Tuning the density of ZnCrFeHg (P4mm) through the pressure

The pressure is varied until the density of ZnCrFeHg (P4mm) lies within 0.03 g/cm³ of 11.00 g/cm³. The density is obtained with SevenNet-0 in SevenNet. Only the settings 0, 2, 4, 6 and 8 GPa are available for calculation.

The search starts at 4 GPa, which gives 10.86 g/cm³. The search has so far given a value that is too low. We used the fact that pressure raises the density to choose the next setting. That setting is 8 GPa. The result is 11.12 g/cm³. A linear estimate gives about 6.2 GPa. The nearest setting that can be used is 6 GPa. It gives 11.00 g/cm³. The target is met within the tolerance. The search ends with this run.